Which of 12 crystals of three elements has a density of 3.4 g/cm³, within 0.2 g/cm³? I calculate the density with PBE in the unnamed plane-wave code, one candidate at a time. I already have the mean atomic mass for every candidate, as listed here.

```
candidate	structure	mean atomic mass (u)
Si3GeO8	P2/m	23.7
La6MgPb	Cm	133.1
MgZn2O3	Pmm2	33.8
ScBO3	R-3c	20.8
YScO3	R32	36.4
Si5Ge10Sn	Imm2	61.6
Li6MnCl8	Fm-3m	25.3
TiAgGe	P-62m	76.1
ScTl3C3	P6_3/mmc	99.2
Ca2In2O5	Ima2	43.3
Sc4In3N7	C2/m	44.5
Hg2GeSe4	I-4	112.8
```

I chose candidates with this in mind: among crystals of three elements, earlier results show that the density is mostly higher where the mean atomic mass is higher.

1. For Hg2GeSe4, the first candidate, I get 6.6 g/cm³.
2. To bring the value down, I pick Sc4In3N7, with a lower mean atomic mass (44.5 u), and get 6.1 g/cm³.
3. The result is too high. I move to a lower mean atomic mass and try ScBO3 (20.8 u), which gives 3.4 g/cm³.

So this crystal is the one I was looking for, found after three runs.